Selecting from crystals that contain barium a crystal of given formation energy

The question is which of 12 crystals that contain barium has a formation energy of -1.7870 eV/atom, to within 0.0700 eV/atom. The formation energy is calculated for one candidate at a time with MACE at the MACE-MPA-0 level.

Earlier calculations give the volume per atom of each candidate, as listed in the table below.

```
candidate    structure  volume per atom (Å³)
BaSr2Sn3O9        Cmmm                14.128
Ba4Cu2S3O3          Cm                22.707
Ba4TiSn3O12      Im-3m                14.225
BaGaBO4           Pnma                13.099
Ba2RuPbO6       P4/mmm                15.203
BaSrZrSnO6        Pmm2                14.671
BaSrZrHfO6       F-43m                14.816
BaCaYTaO6        F-43m                15.091
Ba2ZrTiO6        Fm-3m                14.216
Ba8Pb2AsP         Amm2                42.239
Ba2CaB2O6         C2/m                14.502
BaCaSb4O12       P-31m                15.126
```

In earlier results for crystals that contain barium, the volumes per atom and formation energies have mostly risen together, a larger volume per atom usually meaning a higher formation energy. The selection follows this pattern.

We begin with Ba2ZrTiO6, which gives -3.3024 eV/atom.

The next candidate, Ba4Cu2S3O3, has a larger volume per atom, namely 22.707 Å³, since the last result was too low. Its value is -1.6378 eV/atom.

To lower the result, a candidate with a smaller volume per atom is needed, and Ba2RuPbO6 (15.203 Å³) is calculated next, giving -1.8271 eV/atom.

The result agrees with the target of -1.7870 eV/atom to within the tolerance, so this crystal is the one required.